To find a crystal among 10 crystals of space group P3m1 with a volume per atom of 23.3 Å³ (within 0.5 Å³), candidates were calculated one after another at the SCAN level using GPAW.

Each candidate's mean atomic mass, known in advance, is listed below.

\begin{tabular}{lr}
\hline
candidate & mean atomic mass (u) \\
\hline
Zn2Cd2SeS3 & 66 \\
HgCdTe2 & 142 \\
Ga4AsN3 & 49 \\
Si3Sn & 51 \\
Si3C & 24 \\
LiAlO2 & 16 \\
AlGaIn2N4 & 48 \\
AlInAs2 & 73 \\
SiGe3 & 61 \\
Al3AsP2 & 36 \\
\hline
\end{tabular}

For crystals of space group P3m1, earlier results indicate that the volume per atom is mostly larger where the mean atomic mass is higher. We use this to guide the choice. We began with AlInAs2, whose volume per atom comes out as 25.3 Å³. The value lies above the target, and the next candidate, Zn2Cd2SeS3, has a lower mean atomic mass of 66 u. It yields 23.0 Å³. This matches the target of 23.3 Å³ within the tolerance, so this crystal is the one in question.